We searched among 12 crystals of space group P4_12_12 for one with an electronic permittivity of 2.808, within 0.050, calculating the electronic permittivity with PBEsol in VASP 6.6.1 for one candidate at a time.

The table below lists the band gap of each candidate, as known from earlier calculations.

| candidate | band gap (eV) |
|---|---|
| LiGaO2 | 3.3 |
| CO2 | 6.5 |
| NaAlO2 | 3.6 |
| TiO2 | 3.3 |
| LiAlO2 | 4.6 |
| PbF2 | 4.1 |
| LiScO2 | 4.3 |
| SnF2 | 3.1 |
| TeO2 | 2.8 |
| SiO2 | 5.6 |
| LiInO2 | 1.7 |
| GeF2 | 3.9 |

Earlier results for crystals of space group P4_12_12 link a larger band gap to a lower electronic permittivity in most cases, and this tendency served as a guide in choosing among them.

1. The search started with LiScO2, whose electronic permittivity comes out as 3.466.
2. As the value lies above the target, the search continued with SiO2, which has a larger band gap of 5.6 eV and gives 2.254.
3. A straight line through the last two results puts the target at a band gap of about 5.0 eV. Of those left, LiAlO2 comes nearest (4.6 eV), and it gives 2.780.

With agreement within the tolerance, this crystal is the one sought, found after three runs.